The aim was to find, among 13 crystals that contain niobium, a crystal whose density of states near the Fermi level equals 0.235 states/eV per atom to within 0.020 states/eV per atom. Each candidate was calculated in turn using r2SCAN in VASP.

Prior calculations have established the volume per atom of all the candidates, and we summarise them as follows.

```
candidate	structure	volume per atom (Å³)
TaNbO4	Cmmm	11.79
Nb3Pd4	I4/mmm	16.30
Nb3Ag4	I4/mmm	17.65
HfNbW2Mo4	P4/mmm	16.45
Nb4W2C3	C2/m	13.50
NbV	CsCl type	15.86
Nb3Co3Si2GeSn	Pm	15.46
HfNbPb2O6	P4/mmm	13.69
TiNbMo2Si4	Pmm2	14.91
HfTa2NbMo4	P4/mmm	16.98
KSrNbWO6	F-43m	12.69
HfTaNb2N4	P2/m	10.92
NbAg	CsCl type	17.83
```

The selection relied on a trend seen in earlier results for crystals that contain niobium, in which a larger volume per atom usually accompanies a higher density of states near the Fermi level. We began with TiNbMo2Si4, for which the density of states near the Fermi level was calculated to be 0.476 states/eV per atom. To lower the value, a candidate with a smaller volume per atom was selected. Nb4W2C3, with 13.50 Å³, gave 0.406 states/eV per atom. Since the value was too high, KSrNbWO6 was calculated next, its volume per atom of 12.69 Å³ being smaller. The result was 0.235 states/eV per atom. This crystal thus satisfies the target of 0.235 states/eV per atom and concludes the search.